Our aim was to find a candidate among 11 crystals of space group P4/mmm with a density within 0.20 g/cm³ of 5.15 g/cm³. The calculations were done one crystal at a time in VASP with PBE.

Here is the mean atomic mass of each candidate, which is known before the search starts.

| candidate | mean atomic mass (u) |
|---|---|
| Mg3ZnO4 | 25.29 |
| CsYPt2Se4 | 115.98 |
| CaHf | 109.28 |
| Li2Mo3Sb | 70.58 |
| Na4AgS3 | 37.00 |
| S | 32.06 |
| ZrPb2O3 | 92.27 |
| BaPbH | 115.18 |
| LuGaAs2 | 98.63 |
| TbW2Si3 | 101.81 |
| RbZnOs | 113.69 |

For crystals of space group P4/mmm, a higher mean atomic mass usually goes along with a higher density, based on earlier results. This helped us choose the next candidate.

1. First we calculated RbZnOs: 4.56 g/cm³.
2. The result is too low. CsYPt2Se4, with a mean atomic mass of 115.98 u, is a candidate with a higher mean atomic mass, and it gives 6.82 g/cm³.
3. This is too high, so next we tried a crystal with a lower mean atomic mass: BaPbH, whose mean atomic mass is 115.18 u. It gives 5.08 g/cm³.

So this is the crystal we were looking for.